Matching a target elastic constant C44 within a set of crystals that contain bismuth

Which of 10 crystals that contain bismuth has an elastic constant C44 of 31 GPa, within 2 GPa? We calculate the elastic constant C44 one candidate at a time with MACE-MPA-0 in MACE. Here is the formation energy of each candidate, as found in earlier calculations.

```
candidate   structure  formation energy (eV/atom)
Mg2BiBr          R-3m                       −0.58
Mg3BiAs2P       P-6m2                       −0.20
Al3BiO6            R3                       −2.59
ZnPbBi2O6          R3                       −1.28
ScAlGaBiO6         R3                       −2.47
LiSn2BiO6          R3                       −1.70
KHf2BiO6       P4/mmm                       −2.77
ScAu2BiO4       P-3m1                       −1.53
Li4GaIn2Bi       R-3m                       −0.30
Ba4BiPO          I4mm                       −1.46
```

For crystals that contain bismuth, earlier results suggest a simple guide: a higher formation energy usually comes with a lower elastic constant C44.

1. We start with Mg3BiAs2P, whose elastic constant C44 comes out as 5 GPa.
2. The value falls short, so we look for a lower formation energy. Ba4BiPO has −1.46 eV/atom and gives 12 GPa.
3. Too low. We move to ScAlGaBiO6, whose formation energy is lower at −2.47 eV/atom, and get 61 GPa.
4. From a straight line through the last two points, the target should sit at a formation energy of about −1.85 eV/atom. LiSn2BiO6, at −1.70 eV/atom, is the closest one left and gives 52 GPa.
5. We need to come down, so we try a higher formation energy: ScAu2BiO4 at −1.53 eV/atom, which gives 18 GPa.

After five runs, the search ends without a match. Judging by the results so far and the rule that guided the search, the crystal we want should have a formation energy between −1.70 eV/atom and −1.53 eV/atom, but none of the untried candidates falls in that range. The closest result came from ScAu2BiO4, at 18 GPa.